The question was which of 11 crystals that contain hafnium has a formation energy of −2.7213 eV/atom, within 0.0800 eV/atom. The formation energy had to be calculated with PBE in GPAW for one candidate at a time.

For each candidate, the mean nearest-neighbour distance has been calculated previously and is given in the following table.

| candidate | mean nearest-neighbour distance (Å) |
|---|---|
| ZrHfSi2 (Cmmm) | 2.728 |
| HfWO5 (I4mm) | 1.876 |
| NaHf2BiO6 (P4mm) | 2.126 |
| HfSiGe2O8 (Pmmm) | 1.887 |
| ZrHfPb2O6 (R3m) | 2.124 |
| HfNi2 (cubic Laves) | 2.591 |
| HfWS8 (P422) | 2.275 |
| Rb2HfCdSe4 (P-6m2) | 2.779 |
| Hf2Co3Si3Ge (Amm2) | 2.434 |
| Mg4HfSiO8 (C2/m) | 1.919 |
| HfTa2Si6 (C222) | 2.607 |

For crystals that contain hafnium, earlier results indicate that the formation energy is mostly higher where the mean nearest-neighbour distance is larger. The choice of candidates followed this.

1. The search began with ZrHfSi2, which gave −0.5135 eV/atom.
2. That is too high, so I took a crystal with a smaller mean nearest-neighbour distance next: Mg4HfSiO8, with a mean nearest-neighbour distance of 1.919 Å. It gave −2.7667 eV/atom.

This crystal is therefore the one sought, found after two runs.